Which of 8 crystals of space group Imma has a longitudinal speed of sound of 2.592 km/s, within 0.040 km/s? Candidates were calculated one after another with PET-MAD-S 1.6 in UPET.

As a starting point, the following table gives the mean nearest-neighbour distance of each candidate from earlier calculations.

```
candidate  mean nearest-neighbour distance (Å)
PtSnTe4                                  2.751
PtSnSe4                                  2.558
HfSnS4                                   2.559
InCuAu                                   2.713
PtSnS4                                   2.431
MoGeS4                                   2.411
HfTiSe4                                  2.592
ZnCuAu                                   2.589
```

Guided by earlier results for crystals of space group Imma, candidates were chosen on the basis that a larger mean nearest-neighbour distance mostly goes with a lower longitudinal speed of sound among them.

Starting with PtSnS4, we obtain a longitudinal speed of sound of 3.975 km/s.

Next, InCuAu was chosen for its larger mean nearest-neighbour distance of 2.713 Å, since the previous value was too high. It yields 3.116 km/s.

With the value above the target, we turned to PtSnTe4, whose mean nearest-neighbour distance is larger at 2.751 Å, giving 2.575 km/s.

Since its value matches the target of 2.592 km/s within the tolerance, this crystal is the one that was looked for.